The question to be answered is which of 11 crystals of the Cu3Au type that contain palladium has a Fermi velocity of 9.1 ×10⁵ m/s, within 0.2 ×10⁵ m/s. The Fermi velocity is calculated for one candidate at a time with WC in FLEUR MaX-R8.1. The crystal structures had been relaxed with PBEsol before these calculations were made.

Values of mean atomic mass, already available for all candidates, are listed here.

| candidate | mean atomic mass (u) |
|---|---|
| Au3Pd | 174.33 |
| MnPd3 | 93.55 |
| AlPd3 | 86.56 |
| TiPd3 | 91.78 |
| LaPd3 | 114.54 |
| Co3Pd | 70.80 |
| YPd3 | 102.04 |
| PdPt3 | 172.91 |
| Cu3Pd | 74.26 |
| Fe3Pd | 68.49 |
| Ni3Pd | 70.62 |

Among crystals of the Cu3Au type that contain palladium, a higher mean atomic mass has mostly been found to go with a higher Fermi velocity. The choice of candidates is guided accordingly. AlPd3 is calculated first. The result is 3.5 ×10⁵ m/s. Since the result falls short of the target, the next candidate should have a higher mean atomic mass. Au3Pd is chosen (174.33 u), and 9.1 ×10⁵ m/s is obtained. This result is within the tolerance of the target, so the search among the crystals is complete.